Selection among crystals of space group P3m1 by minimum direct gap

The task is to find, among 10 crystals of space group P3m1, one with a minimum direct gap of 1.64 eV ± 0.10 eV. The candidates are calculated one after another with HSE03 in VASP 6.6.1. The structures used here come from an earlier relaxation with PBEsol.

The following table gives the known mean atomic mass of every candidate.

```
candidate  mean atomic mass (u)
ScAlN2                    24.99
Si3Ge5                    55.93
ZnBeSe2                   58.08
In3As2P                   87.55
CdHgTeS                  118.16
InBN2                     38.41
GaInN2                    53.14
CdSnPbSe3                112.54
BaAlGeH                   59.49
LaScO3                    46.37
```

For crystals of space group P3m1, earlier results suggest that a higher mean atomic mass usually comes with a smaller minimum direct gap, so the choice follows that trend.

The first candidate is In3As2P. Its minimum direct gap comes out as 0.53 eV.

A candidate with a lower mean atomic mass should bring the value up. The next one is BaAlGeH, whose mean atomic mass is 59.49 u, and it gives 1.58 eV.

This matches the target of 1.64 eV within the tolerance. The crystal sought has been found.